Question: for which thickness of a film with (11-20) faces is the minimum direct gap of MgS2 (R-3m) equal to 1.117 eV, within 0.009 eV? I settle it with calculations at the PBE level in the unnamed code. The settings available to me are 4, 10, 15.9 and 21.9 Å, and nothing in between.

A first run at 4 Å yields 1.881 eV. Starting from the extreme setting gave a value that is too high, so I move inward to 10 Å. The result is 1.216 eV. That moved toward the target but fell short. I continue to 15.9 Å and get 1.143 eV. The direction was right, the step too small, so I try 21.9 Å further on, which gives 1.120 eV. That is close enough to the target of 1.117 eV, and I stop.